The work function of films that contain titanium and the search for a target value

Among 12 films that contain titanium, one with a work function of 3.76 eV (tolerance 0.08 eV) is sought. Each candidate is calculated in turn with PBE in Quantum ESPRESSO.

The table lists the mean nearest-neighbour distance of every candidate, as known from earlier calculations.

| candidate | crystal structure | film | mean nearest-neighbour distance (Å) |
|---|---|---|---|
| TiRu(110) | CsCl type | 8.7 Å | 2.5989 |
| HfTi2CN2(010) | Immm | 6.7 Å | 2.1373 |
| TiCu(001) | P4/nmm | 11.8 Å | 2.5925 |
| ZrTiN2(100) | C2/m | 6.7 Å | 2.1267 |
| TiAl2CoNi2(11-20) | P3m1 | 6.2 Å | 2.4528 |
| TiFeS2(10-10) | P-3m1 | 8.7 Å | 2.3458 |
| Hf2TiN3(001) | Immm | 18.9 Å | 2.1822 |
| NaTiO2(11-20) | R-3m | 9.0 Å | 2.0595 |
| TiGe2(001) | Fddd | 4.4 Å | 2.5988 |
| Ti3CN2(10-10) | P-3m1 | 10.5 Å | 2.0201 |
| ZrTi2N3(001) | Immm | 4.6 Å | 2.1291 |
| Ti4O5(100) | I4/m | 13.3 Å | 2.0129 |

Earlier results for films that contain titanium show that those with a larger mean nearest-neighbour distance mostly have a larger work function. This guides the choice.

First: TiRu(110), giving 4.54 eV.

Above the target, so a smaller mean nearest-neighbour distance is needed: TiAl2CoNi2(11-20), at 2.4528 Å, gives 4.55 eV.

TiAl2CoNi2(11-20) contradicts the rule of thumb, moving away from the target. The mean nearest-neighbour distance is not all that counts, and the search goes on. To come down, the search turns to a smaller mean nearest-neighbour distance: Hf2TiN3(001) (mean nearest-neighbour distance 2.1822 Å) yields 3.73 eV.

This matches 3.76 eV within the tolerance, so this crystal is the one looked for.